The question here is what biaxial strain in the (0001) plane brings the mean nearest-neighbour distance of MgZnSn2O6 (R3) to 2.0534 Å, to within 0.0020 Å. Calculations with PBE+D3(BJ) in CP2K 2026.2 answer it. The runs are limited to the following settings: -2.4, -1.2, 0, +1.2 and +2.4 %.

Run 1 at −1.2 % comes out at 2.0410 Å. Stretching a crystal usually moves its atoms apart. Given that the value is too low, 0 % is the sensible next setting, and it gives 2.0531 Å. Good enough. The search ends here, after two runs in total.